At what volume per atom does the pressure of NbC (rock salt) reach −5.7 GPa, to within 0.9 GPa? We answer this with calculations using PBE+D4 in the unnamed code. In this exercise the calculations can be carried out only at the settings 10.862, 11.084, 11.304 and 11.527 Å³, so the answer must be chosen from among these values.

Our first run is made at 11.527 Å³, and it gives −11.2 GPa. At this stage the value is too low. It is known that a smaller volume means a higher pressure, and so the setting 11.084 Å³ should bring the value closer to the target. The run gives 0.1 GPa.

From a linear estimate through the last two runs, the target should lie near 11.31 Å³. The closest setting on offer is 11.304 Å³, which gives −5.9 GPa. That is close enough to −5.7 GPa to meet the tolerance, and the search is therefore finished.